Choosing the biaxial strain in the (0001) plane that gives SiO2 (P3_221) a target density

The biaxial strain in the (0001) plane is varied until the density of SiO2 (P3_221) lies within 0.009 g/cm³ of 2.674 g/cm³. The density is obtained with PBEsol in VASP. Only the settings -2, -1, 0, +1 and +2 % are available for calculation.

Run 1 is at -1 % and gives 2.625 g/cm³. The last result was too low. The relevant physical fact is that stretching a crystal usually lowers its density. Accordingly, -2 % was chosen next. This run gave 2.674 g/cm³. This is within the tolerance. The search is complete.